### Searching among crystals of space group I-4m2 for a given minimum optical phonon frequency

Among 10 crystals of space group I-4m2, we seek one whose minimum optical phonon frequency is 26.7 cm⁻¹, to within 3.0 cm⁻¹. Each candidate is calculated in turn with PET-OMAD-S, using UPET. We begin from the values of bulk modulus found in earlier calculations, which are given for each candidate in the table.

```
candidate     bulk modulus (GPa)
Al2InAs2P                  67.42
Cd7Se2S5                   57.34
GaIn2N3                   144.35
GaIn4SbAs4                 52.23
Ge2Pb3C                    48.22
In3As2N                    71.38
Al3Ga2In2Sb7               46.27
AlGa4P5                    79.13
Ge2Sn3C                    67.97
Al2GaAsN2                 129.41
```

Among crystals of space group I-4m2, a higher bulk modulus has mostly gone together with a higher minimum optical phonon frequency in earlier results. We use this tendency to choose among the candidates.

The first calculation, for Ge2Sn3C, yields a minimum optical phonon frequency of 44.7 cm⁻¹. As the result is too high, we proceed to Ge2Pb3C, whose bulk modulus of 48.22 GPa is lower. The calculation gives 26.1 cm⁻¹. The result matches the target of 26.7 cm⁻¹ within the tolerance, so this is the crystal we were looking for.